We look for a volume per atom of 14.67 Å³, within 0.30 Å³, among 12 crystals that contain zirconium, calculating one candidate at a time with r2SCAN+SOC in the unnamed code.

This table lists the known mean atomic mass of each candidate.

```
candidate,structure,mean atomic mass (u)
ZrHfC2,P4/mmm,73.4
ZrCdCu2Te4,Aem2,105.1
Zr2C,CdI2 type,64.8
ZrTiN2,P-6m2,41.8
ZrHfCN,R3m,73.9
ZrNb3N4,I4/mmm,53.2
ZrTiW2N2,Amm2,89.1
ZrO2,P4_2/nmc,41.1
ZrHf2CN2,P3m1,81.4
Zr3Ta5N8,Amm2,80.7
ZrN,NiAs type,52.6
Zr2AlSi2,Immm,53.1
```

In earlier results for crystals that contain zirconium, the volume per atom mostly rises with the mean atomic mass, so a higher mean atomic mass points to a larger volume per atom. This guides our choice. The first candidate is ZrHf2CN2, with a volume per atom of 12.09 Å³. This lies below the target. A crystal with a higher mean atomic mass comes next, namely ZrTiW2N2 (89.1 u), and the result is 13.15 Å³. A straight line through the last two results puts the target at a mean atomic mass of about 100.1 u. Of the crystals left, ZrCdCu2Te4 (105.1 u) comes nearest, and it gives 30.34 Å³. Here the search finds nothing. Going by the results and by the rule that guided the search, the mean atomic mass of the wanted crystal should lie between 89.1 u and 105.1 u. No untried candidate has a mean atomic mass in that range. Of all results, the one for ZrTiW2N2 came closest, at 13.15 Å³.